Here the shear strain between [001] and [010] serves as the setting to be tuned. The goal is a band gap of 3.776 eV for BaTiO3 (Amm2), within 0.020 eV, as calculated with HSE06 in the unnamed code. The search is restricted to 0, +1.8, +3.6 and +5.4 %, since runs are possible at these settings alone.

The initial setting is 0 %. It gives 3.885 eV. The first run was made at an extreme setting. Its result was too high. This left only the settings on one side as candidates. The next choice was +1.8 %, which gave 3.789 eV. The result meets the target of 3.776 eV within the tolerance. No further run is needed, and the search ends after two runs.